## Solution: the biaxial strain in the (001) plane needed for a given volume per atom of YS (rock salt)

We look for the biaxial strain in the (001) plane that brings the volume per atom of YS (rock salt) to 19.7 Å³, allowing a deviation of 0.1 Å³. Each run uses PBEsol in the unnamed plane-wave code. Keep in mind that the crystal can be computed at -1.6, -0.8, 0, +0.8 and +1.6 % only.

We start at 0 %. The result is 20.3 Å³.

It is known that stretching a crystal usually gives it more volume. Since the value so far is too high, this points the search toward −0.8 %, and that setting gives 20.0 Å³.

A straight line through the last two runs reaches the target at about −1.60 %. The nearest available setting is −1.6 %, which gives 19.7 Å³.

That result is close enough to 19.7 Å³, and the search stops after three runs.